The task is to find, among 12 crystals of two elements, one whose density is 14.65 g/cm³ to within 0.40 g/cm³. Each candidate is calculated in turn with r2SCAN in GPAW.

The mean atomic mass is already known for every candidate, as listed below.

```
candidate,mean atomic mass (u)
Rh2Sn (Pnma),108
Au2Pb (cubic Laves),200
CaF2 (Pmc2_1),26
SiGe3 (C2/m),61
Ag2Se (P2_1/c),98
TaB2 (P6/mmm),68
CaSe (rock salt),60
TaC (NiAs type),96
ZrO2 (P2_1/c),41
YTe (NiAs type),108
NbIr (Pmma),143
PtP2 (Pa-3),86
```

Earlier calculations on crystals of two elements show that the density mostly increases with the mean atomic mass. This rule, which we apply only to crystals of two elements, guides the choice.

The first candidate is ZrO2, and its density comes out as 5.81 g/cm³. This is too low, so we turn to a crystal with a higher mean atomic mass: NbIr, with 143 u. It gives 14.83 g/cm³. This crystal meets the requirement, and we stop here after two runs.